Tuning the band gap of Sr2ZrTiO6 (P4/mmm) through the pressure

The task was to set the pressure so that Sr2ZrTiO6 (P4/mmm) had a band gap of 3.153 eV, within 0.007 eV. Calculations with HSE03 in the unnamed code answered it. We did not relax the structures here. That had been done earlier with PBEsol. Runs were possible only at 0, 2, 4 and 6 GPa.

First we tried 6 GPa. That gave 3.204 eV. The first run had used the setting at one end of the range. Its result was too high. Only settings on one side were left. The next was 4 GPa. It gave 3.170 eV. The result improved but did not reach the target. At 2 GPa, further along, we got 3.134 eV. We stopped here. The neighbours 2 GPa and 4 GPa gave results on either side of the target of 3.153 eV, but both fell outside the tolerance. The closer was 4 GPa, at 3.170 eV. Interpolating linearly between them gave roughly 3.1 GPa.